The task was to determine at which biaxial strain in the (0001) plane Al4SbAs3 (R3m) has a mean nearest-neighbour distance of 2.502 Å to within 0.001 Å. I answered it with PBE runs in Quantum ESPRESSO. Only the settings -2, -1, 0, +1 and +2 % are open to me for calculations.

I started at -2 % and obtained 2.491 Å. The last value was too low. Because stretching a crystal usually moves its atoms apart, I chose 0 % for the next run, and it gave 2.502 Å. The result lies within the tolerance of the target, so no further runs are needed.